This search concerns HfNbSi2C4 (P3m1). We want its mean nearest-neighbour distance to come to 1.9522 Å, within 0.0006 Å, by choosing the strain along [0001] under uniaxial stress. Each setting is calculated with PET-MAD-S 1.6 in UPET 0.3.1. Settings in between cannot be run. The allowed settings are -1.5, -0.75, 0, +0.75 and +1.5 %.

We begin with 0 %. This gives 1.9509 Å.

The result so far is too low. We know that stretching a crystal usually moves its atoms apart. So the next run uses +1.5 %. It gives 1.9570 Å.

The results at 0 % and +1.5 % lie on either side of the target. A run at +0.75 %, between them, gives 1.9538 Å.

No setting meets the tolerance. The neighbouring settings 0 % and +0.75 % bracket the target of 1.9522 Å. The closest result comes from 0 % and is 1.9509 Å. A straight line between the two results gives about +0.34 % for the target.